The question is at which pressure the lattice parameter b of FeNiB (Ima2) reaches 4.90 Å, within 0.01 Å. I answered it with PBEsol calculations in VASP. We can only run at 0, 4, 8 and 16 GPa, which means the closest match among those is the best we can report.

The first run, at 0 GPa, gives 4.99 Å.
The current value is too high, and pressure usually shortens the lattice parameters. That makes 8 GPa the sensible next step. It gave 4.94 Å.
Drawing a straight line through the last two results puts the target at roughly 14.4 GPa. The closest available setting, 16 GPa, gives 4.90 Å.
Good enough, as it's inside the tolerance, and the search ends there.

Below is the full list of runs, in the same order as they were carried out.

```
pressure (GPa)  b (Å)
0                4.99
8                4.94
16               4.90
```